Here the question is which of 11 films with (001) faces reaches a maximum atomic spin moment of 2.9 μB, within 0.1 μB. We answer it by calculating one candidate after another with PBE in VASP 6.6.1.

The following table reports the density of states near the Fermi level of each candidate as known from earlier calculations.

| candidate | crystal structure | film | DOS within 0.2 eV of the Fermi level (states/eV per atom) |
|---|---|---|---|
| LiFeO2(001) | I4_1/amd | 8.4 Å | 0.463 |
| Cr3Se4(001) | C2/m | 17.2 Å | 0.380 |
| Mn2AlSb(001) | P2_1 | 14.8 Å | 0.637 |
| CoCu2(001) | – | 11 Å, Co at the surface | 0.917 |
| MnCr2Te6(001) | – | 8 Å, Cr at the surface | 0.537 |
| FeCo(001) | Imma | 16.1 Å | 0.767 |
| MnCrAlSb(001) | P2_1 | 5.0 Å | 0.860 |
| GdN(001) | – | 10 Å, Gd at the surface | 0.018 |
| Mn3Co2O5(001) | – | 11 Å, Co at the surface | 0.577 |
| Co5Ni2(001) | – | 12 Å, Ni at the surface | 1.287 |
| Fe4B3(001) | C2/c | 7.5 Å | 0.712 |

The search draws on a trend among films with (001) faces: in earlier results, those with a higher density of states near the Fermi level mostly show a smaller maximum atomic spin moment.

The search starts with MnCr2Te6(001), whose maximum atomic spin moment comes out at 3.1 μB.

The value lies above the target, and Mn3Co2O5(001), with a higher density of states near the Fermi level of 0.577 states/eV per atom, comes next. The calculation yields 4.1 μB.

The calculation for Mn3Co2O5(001) departs from the target instead of approaching it. Other factors besides the density of states near the Fermi level clearly play a part, and the search proceeds. To bring the result down, the next candidate is CoCu2(001), whose density of states near the Fermi level of 0.917 states/eV per atom is higher. It gives 1.9 μB.

A linear estimate calls for a density of states near the Fermi level of about 0.762 states/eV per atom. The nearest candidate still untried is FeCo(001), at 0.767 states/eV per atom, and its result is 2.9 μB.

This crystal is the one the search looks for, so the search ends.